This section determines the biaxial strain in the (0001) plane for which the volume per atom of Bi2Te3 (R-3m) is 33.519 Å³ within 0.050 Å³. All runs use PBE+D3(BJ) in VASP. Runs are available at -2.25, -1.5, -0.75 and 0 % and at no intermediate or further settings.

At 0 %, the first calculation gives 33.627 Å³.

The result so far is too high. Since stretching a crystal usually gives it more volume, the next run used -0.75 %, which gave 33.393 Å³.

The results for the neighbouring settings -0.75 % and 0 % enclose 33.519 Å³, but both miss it by more than the tolerance. The search therefore finds no suitable setting. The closest value is 33.627 Å³ for 0 %, and a straight line between the two results gives about -0.35 %.